Task: tune the biaxial strain in the (0001) plane until AlGaB2N4 (P3m1) has a volume per atom of 8.388 Å³, within 0.020 Å³. All runs are MACE-MPA-0 in MACE. The available settings are limited to -1.5, -0.75, 0, +0.75 and +1.5 %, and the answer must be sought among these.

Run 1 at +0.75 % gives 8.478 Å³.

0 % is the next setting to try, since the current value is too high and stretching a crystal usually gives it more volume. It comes out at 8.374 Å³.

Close enough to 8.388 Å³, so we're done.